We seek, among 8 crystals of the CdI2 type, a crystal whose elastic constant C44 equals 58 GPa to within 1 GPa, calculating the elastic constant C44 of each candidate in turn with SevenNet using SevenNet-l3i5.

The mean nearest-neighbour distance of each candidate is known from earlier calculations and is listed in the following table.

```
candidate,mean nearest-neighbour distance (Å)
V2Mn,2.5219
Al2Re,2.5939
Ni2Pd,2.5164
Ta2C,2.1948
V2C,2.0243
Al2Co,2.4543
Nb2C,2.2084
MnFe2,2.4160
```

Since earlier results for crystals of the CdI2 type show that those with a larger mean nearest-neighbour distance mostly have a lower elastic constant C44, the mean nearest-neighbour distance of each candidate offered a guide to where its elastic constant C44 would lie.

1. The first candidate is Ni2Pd, whose elastic constant C44 comes out as 54 GPa.
2. Because the last value is too low, Al2Co is chosen next for its smaller mean nearest-neighbour distance of 2.4543 Å, yielding 37 GPa.
3. That Al2Co moves the result away from the target shows the limits of the rule of thumb, since the mean nearest-neighbour distance is not all that counts. As the result falls short of the target, the search turns to a crystal with a smaller mean nearest-neighbour distance, namely Nb2C (2.2084 Å), and obtains 58 GPa.

This crystal is therefore the one that was sought, and the search ended there.